### Adjustment of number of layers for a prescribed band gap of SnS2 (CdI2 type)

At which number of layers does the band gap of SnS2 (CdI2 type) reach 1.53 eV, within 0.01 eV? This is determined by calculations with PBE+D3(BJ) in GPAW. No settings other than 1, 2, 3 and 5 layers were considered in the calculations.

First, a run at 5 layers is performed, giving 1.39 eV.
The extreme setting used first gave too low a value. Consequently, only the settings on one side were left to be tried, and the run with 2 layers followed, yielding 1.53 eV.
The deviation from the target is within the tolerance. The search was therefore closed.